### AlCdBiTe (R3m): share of Al replaced by Ga required for a target transverse speed of sound

The share of Al replaced by Ga is sought at which AlCdBiTe (R3m) has a transverse speed of sound of 1.761 km/s, within 0.005 km/s, using calculations with r2SCAN in the unnamed code. No settings other than 0, 33.3, 66.7 and 100 % were accessible to the calculations.

The first run, at 0 %, gives 1.832 km/s.

The first run, at the extreme end of the available settings, gives a value above the target, so only the settings on one side remain. The next is 33.3 %, which gives 1.793 km/s.

A straight line through the last two runs reaches the target at about 61 %. The nearest available setting, 66.7 %, gives 1.761 km/s.

This is close enough to the target, and three runs suffice.